At what biaxial strain in the (001) plane does the density of ZrFe2Si2 (I4/mmm) come to 6.072 g/cm³, within 0.009 g/cm³? To find out, we ran MACE-MPA-0 calculations in MACE 0.3.16 at several settings. Runs are only possible at the following settings: -2.4, -1.2, 0, +1.2 and +2.4 %.

The search begins at -1.2 %, where the value is 6.204 g/cm³. Our current value is too high. Physics points the way here: stretching a crystal usually lowers its density. Following that, we moved to 0 % and obtained 6.166 g/cm³.

Fitting a straight line through the two most recent results gives about +3.0 %, and the nearest setting, +2.4 %, yields 6.073 g/cm³. This meets the tolerance, and the search is finished.